The target is a volume per atom of 28.27 Å³, with a tolerance of 0.90 Å³. There are 11 crystals of space group Pm to choose from. Each volume per atom comes from a PET-MAD-S 1.6 calculation in UPET.

For every candidate, the mean atomic mass is already available. The list follows.

| candidate | mean atomic mass (u) |
|---|---|
| ScInN2 | 46.9 |
| Ni4Si3Ge | 49.0 |
| Ba7CaPb16 | 179.9 |
| ZnCd3Te4 | 114.1 |
| Al2AsP | 40.0 |
| Nb3GeSnC3 | 63.3 |
| CoNi2IrSi4 | 60.1 |
| Al2GaInSb4 | 90.7 |
| Al5InAs6 | 58.3 |
| GaSbAsP | 74.3 |
| Si3C3N8 | 16.6 |

Candidates are chosen with one trend in mind. In earlier results for crystals of space group Pm, those with a higher mean atomic mass mostly show a larger volume per atom.

First, Al2AsP is calculated. It gives 21.69 Å³.

This lies below the target. Next is GaSbAsP, whose mean atomic mass is higher, at 74.3 u. Its result is 24.98 Å³.

A linear estimate from the last two results points to a mean atomic mass near 108.6 u. The closest remaining candidate is ZnCd3Te4 (114.1 u). Its result is 33.42 Å³.

The last two results, joined by a straight line, suggest a mean atomic mass of about 89.8 u. Al2GaInSb4 is nearest among those left, at 90.7 u. It gives 30.67 Å³.

The search stops with no crystal found. To fit, a crystal would need a mean atomic mass of at least 74.3 u and at most 90.7 u. This follows from the results of four runs and from the rule used to pick candidates. No remaining candidate has such a mean atomic mass. The nearest value came from Al2GaInSb4, which has 30.67 Å³.